We want the pressure at which Si3N4 (Fd-3m) has a mean nearest-neighbour distance of 1.8164 Å, give or take 0.0007 Å. To find it we run RPBE calculations with SIESTA. What we have to work with is a fixed set of settings, namely 0, 1.5, 3, 4.5 and 6 GPa.

The first run is at 0 GPa, and it comes out at 1.8271 Å. The value so far is too high, and since pressure usually brings the atoms closer together, the next setting to try is 3 GPa, which gives 1.8201 Å. Drawing a straight line through the last two points puts the target near 4.6 GPa, so we go to 4.5 GPa, the closest available setting, and get 1.8168 Å. That result is within the tolerance, and the search ends.